Selecting one of the crystals of three elements by its formation energy

Among 10 crystals of three elements, I looked for one with a formation energy of -0.516 eV/atom within 0.090 eV/atom, calculating the formation energy with SevenNet-l3i5+D3(BJ) in SevenNet for one candidate at a time.

The following table gives the previously calculated mean nearest-neighbour distance for each candidate.

\begin{tabular}{lrr}
\hline
candidate & structure & mean nearest-neighbour distance (Å) \\
\hline
NaHO & Pbcm & 1.43 \\
Ga3SeS2 & C2/m & 2.36 \\
Al2GaP3 & Imm2 & 2.35 \\
Al2PO5 & P-1 & 1.66 \\
In4SbAs3 & Cm & 2.66 \\
SiGe5N8 & I-4 & 1.81 \\
Pt2SnS6 & P-31m & 2.43 \\
RbIO3 & R3m & 2.09 \\
AlBiO3 & R3c & 1.98 \\
LiNbO3 & R-3 & 1.95 \\
\hline
\end{tabular}

I chose candidates using a trend seen in earlier results for crystals of three elements: those with a larger mean nearest-neighbour distance mostly also have a higher formation energy. I started the search with Ga3SeS2, whose formation energy came out as -0.673 eV/atom. This is too low, so I turned to a crystal with a larger mean nearest-neighbour distance: Pt2SnS6, whose mean nearest-neighbour distance is 2.43 Å. It gave -0.467 eV/atom. This agrees with -0.516 eV/atom within the tolerance, so no further candidates needed to be examined.